## Finding the biaxial strain in the (0001) plane at which Si3N4 (P31c) has a given volume per atom

Find the biaxial strain in the (0001) plane for which the volume per atom of Si3N4 (P31c) equals 10.318 Å³, within 0.020 Å³. The calculations use PET-OMAD-S and run in UPET. Only the following settings can be computed: -1.5, -0.75, 0, +0.75 and +1.5 %.

First, a run at +0.75 %. This gives 10.656 Å³. We have a value that is too high. It is known that stretching a crystal usually gives it more volume. This points to -0.75 % as the next setting. That run gives 10.432 Å³.

The last two runs define a straight line. On it, the target lies at roughly -1.51 %. The closest setting we can use is -1.5 %, which gives 10.324 Å³. This is within the tolerance, so the search ends.

For reference, the runs are listed below in the order in which they were made.

```
strain (%)  volume per atom (Å³)
0.75                      10.656
-0.75                     10.432
-1.5                      10.324
```